**Matching a target effective electron mass within crystals of space group Pmm2**

I want to find which of 11 crystals of space group Pmm2 has an effective electron mass of 0.556 mₑ, within 0.020 mₑ. I calculate the effective electron mass one candidate at a time with r2SCAN in VASP 6.6.1.

Below is the minimum direct gap of each candidate, taken from earlier calculations.

| candidate | minimum direct gap (eV) |
|---|---|
| Mg2ZnHgTe3S | 1.10 |
| TaNbO5 | 3.01 |
| BeCdSeS | 2.03 |
| Al4SbAs3 | 1.20 |
| Cd3HgSe2S2 | 0.72 |
| Mg2TiSnO6 | 2.92 |
| Ba3HfTi2O9 | 2.95 |
| ZnCdSnO3 | 1.04 |
| Rb2TaNbO6 | 2.89 |
| Cd4TeSe2S | 0.83 |
| Mg8Te7Se | 2.82 |

For crystals of space group Pmm2, earlier results suggest that the effective electron mass is mostly larger when the minimum direct gap is larger. I pick the next candidate with this in mind.

1. The first run, on Cd3HgSe2S2, gives 0.083 mₑ.
2. The result is too low. Next is Mg8Te7Se, whose minimum direct gap is larger at 2.82 eV, and it gives 0.231 mₑ.
3. The value falls short, so the next candidate is TaNbO5, with the larger minimum direct gap of 3.01 eV. I get 0.708 mₑ.
4. Drawing a straight line through the two most recent results, the target corresponds to a minimum direct gap of roughly 2.95 eV. Of the candidates left, Ba3HfTi2O9 (2.95 eV) is nearest, and its result is 0.883 mₑ.
5. The result for Ba3HfTi2O9 moved away from the target, against the rule of thumb, so the minimum direct gap is not all that counts. I continue the search. To bring the value down I go to a smaller minimum direct gap: Rb2TaNbO6 at 2.89 eV gives 0.567 mₑ.

This is the crystal I was looking for.